At which biaxial strain in the (001) plane does the density of Al4CoCu2Ir (P4mm) come to 7.615 g/cm³, within 0.010 g/cm³? I answered this with calculations using PET-OMat-S in UPET. Only -2.4, -1.2, 0, +1.2 and +2.4 % can be used as settings.

The first run, at 0 %, gives 7.790 g/cm³. The value so far is too high. Since stretching a crystal usually lowers its density, I moved to +2.4 %, which gave 7.619 g/cm³. This falls within the tolerance, which ends the search after two runs.